Exercise: find the pressure for which the density of Ni (I4/mmm) equals 9.65 g/cm³ to within 0.02 g/cm³. We use AM05, as implemented in VASP 6.6.1. Runs are possible only at the settings 0, 2, 4 and 8 GPa.

We begin at 0 GPa. The result is 9.34 g/cm³.

The value so far is too low. We know that pressure raises the density. This tells us which side to search. The next setting is 4 GPa, and it gives 9.50 g/cm³.

We draw a straight line through the last two results. It meets the target near 7.8 GPa. We run at 8 GPa, the closest setting, and get 9.66 g/cm³.

The tolerance is met. The search took three runs.